Target density of states near the Fermi level: a search over crystals of space group Pmmm that contain platinum

The aim is to find, among 10 crystals of space group Pmmm that contain platinum, one with a density of states near the Fermi level of 1.1 states/eV per atom ± 0.1 states/eV per atom. Candidates are calculated one by one with PBE in SIESTA. We already have the mean atomic mass for every candidate, as follows.

| candidate | mean atomic mass (u) |
|---|---|
| MnNiPtRu | 102 |
| Fe2NiPt | 91 |
| Co2NiPt | 93 |
| NiPdPt2 | 139 |
| NiPtIrRu | 137 |
| Ni2PdPt | 105 |
| CoNiPtW | 124 |
| Zn4Cu2AuPt | 98 |
| NiPtRhRu | 114 |
| TiPtSi2 | 75 |

Earlier data on crystals of space group Pmmm that contain platinum show a trend. A higher mean atomic mass mostly comes with a higher density of states near the Fermi level.

1. A first calculation on NiPdPt2 gives 1.5 states/eV per atom.
2. The value is above the target, so we pick a lower mean atomic mass. CoNiPtW has 124 u and gives 1.4 states/eV per atom.
3. A linear estimate from the last two results gives a mean atomic mass of about 79 u. The closest remaining candidate is TiPtSi2 (75 u), which gives 0.6 states/eV per atom.
4. Drawing a straight line through the last two results gives a mean atomic mass near 106 u. Next is Ni2PdPt, with 105 u. It gives 1.5 states/eV per atom.
5. Too high. Next is Co2NiPt, whose mean atomic mass is lower at 93 u. The result is 1.1 states/eV per atom.

This is the crystal sought. The search ends after five runs.